Using VASP 6.6.1 at the SCAN level, I search for the thickness of a film with (11-20) faces that brings the minimum direct gap of MgZnSeS (P3m1) to 3.11 eV, with a tolerance of 0.03 eV. Before these calculations, I relaxed the crystal structures with a different method, PBE. Calculations were feasible at 4.1, 6.1, 8.1 and 10.1 Å and at no other setting.

I start at 4.1 Å and obtain 3.55 eV.

I began at an extreme of the setting range and obtained a value above the target. That left settings on one side only, and I continued with 6.1 Å, which yielded 3.13 eV. The result agrees with 3.11 eV within the tolerance, which concluded the search. In total I made two runs.